Task: find the pressure that gave Rh5B4 (P6_3/mmc) a density of 9.84 g/cm³, to within 0.01 g/cm³. The calculations were done with PBEsol in GPAW. Calculations were limited to the settings 0, 2, 4 and 6 GPa.

A first run was made at 0 GPa. It gave 9.64 g/cm³.

Given a value that was too low, and given that pressure raises the density, the search moved to 4 GPa. The calculation returned 9.77 g/cm³.

From the last two runs, a linear estimate put the target at about 6.2 GPa. The nearest setting we could use was 6 GPa. It gave 9.84 g/cm³.

At 6 GPa, the value of 9.84 g/cm³ met the target, and three runs had been needed in all.